The task was to find which of 14 crystals that contain niobium had a formation energy of −0.668 eV/atom, within 0.050 eV/atom. The formation energy was calculated with PET-OMAD-S in UPET 0.3.1 for one candidate at a time.

The table below lists the volume per atom of each candidate, taken from earlier calculations.

\begin{tabular}{lrr}
\hline
candidate & structure & volume per atom (Å³) \\
\hline
TaNbP2 & Pmm2 & 15.5 \\
TiNb2B6 & R-3m & 8.9 \\
TaNb2C3 & I4/mmm & 11.0 \\
NbAg & P4/mmm & 16.8 \\
NbMo2 & CdI2 type & 16.0 \\
TiNbAl6 & C2/m & 15.6 \\
Nb2C & CdI2 type & 13.8 \\
Nb3Mo4 & C2/m & 16.2 \\
TaNbP2 & Pc & 15.5 \\
NbMoN2 & P6\_3/mmc & 10.2 \\
Ta3NbV2N6 & P321 & 10.6 \\
TaNb2C3 & P-6m2 & 11.3 \\
Hf2Nb5N7 & C2/m & 10.8 \\
Nb3Cu2TeS6 & Amm2 & 18.3 \\
\hline
\end{tabular}

Among crystals that contain niobium, a larger volume per atom had mostly come with a higher formation energy in earlier results, so this trend was followed when picking candidates.

For the first candidate, Nb3Mo4, the formation energy was −0.105 eV/atom. The value was too high. The next candidate therefore had a smaller volume per atom: Nb2C, with 13.8 Å³, which gave −0.540 eV/atom. Because the result was too high, the search turned to a smaller volume per atom. TaNb2C3 (P-6m2), with a volume per atom of 11.3 Å³, gave −0.255 eV/atom. For TaNb2C3 (P-6m2), the result went the wrong way, against the rule of thumb. The volume per atom was therefore not the whole story, and the search continued. To bring the value down, a candidate with a smaller volume per atom was needed. The choice was TiNb2B6, at 8.9 Å³, and its result was −0.911 eV/atom. A linear estimate from the last two results placed the target at a volume per atom of about 9.8 Å³. The nearest candidate left was NbMoN2 (10.2 Å³), which gave −0.933 eV/atom. The result for NbMoN2 moved away from the target, against the rule of thumb, which showed that the volume per atom was not all that mattered. The search continued. Since the result was below the target, I moved to a larger volume per atom and took TaNb2C3 (I4/mmm) (11.0 Å³). This gave −0.653 eV/atom. This met the target: TaNb2C3 (I4/mmm) gave −0.653 eV/atom, and six runs had been needed in total.